Here the lattice parameter a of P (Pm-3m) should come out at 2.4145 Å, within 0.0040 Å. The unknown is the pressure. We search for it with SCAN+rVV10 runs in VASP. Runs are only possible at 0, 2.5, 5 and 10 GPa.

To begin, we take 0 GPa. This yields 2.4221 Å. So far the value is too high. Since pressure usually shortens the lattice parameters, the search moves to 2.5 GPa. The result is 2.4025 Å. Here no setting is good enough. The target, 2.4145 Å, lies between the results for 0 GPa and 2.5 GPa, which are neighbours. Both are outside the tolerance. Of the two, 0 GPa comes closest with 2.4221 Å. Interpolating linearly, the target would be reached at about 1.0 GPa.